A crystal with a set band gap among crystals that contain indium

Which of 10 crystals that contain indium has a band gap of 2.8 eV, within 0.1 eV? The band gap is calculated for one candidate at a time, with SCAN in VASP 6.6.1. Relaxation of the structures preceded these runs and used PBEsol. The table lists the mean atomic mass of all candidates, known beforehand.

```
candidate           mean atomic mass (u)
Ga3InO6 (R3)                          42
InI (Cmcm)                           121
GaInBi2O6 (P-6m2)                     70
GaIn2As3 (P3m1)                       87
InAu2HgSn (P-6m2)                    166
LaIn2SbO6 (P-3m1)                     59
AlGa3InSb5 (Pm)                       96
Al2GaIn2P5 (Cm)                       51
In3Au2Sb (R3m)                       143
InAs (zinc blende)                    95
```

Guide for this search: among crystals that contain indium, those with a higher mean atomic mass mostly have a smaller band gap. This comes from earlier results. AlGa3InSb5 is calculated first. It gives 0.0 eV. That is too low. Next comes a crystal with a lower mean atomic mass: Ga3InO6, at 42 u. It gives 2.8 eV. The target was 2.8 eV. This crystal meets it. No further candidates are needed.